This search determines the thickness of a hydrogen-capped film with (110) faces that gives Si (diamond) a band gap of 2.07 eV within 0.06 eV. Each run is a PBEsol calculation in VASP. Only the following settings can be computed: 3.8, 5.8, 7.7 and 9.6 Å.

The first run, at 9.6 Å, gives 0.93 eV. Starting from an extreme setting gave a value that is too low. That leaves settings on one side only, and the next run, with 5.8 Å, gives 1.38 eV. The last step went the right way but not far enough, so the next run is at 3.8 Å. It gives 2.04 eV. This is within the tolerance, and the search ends here.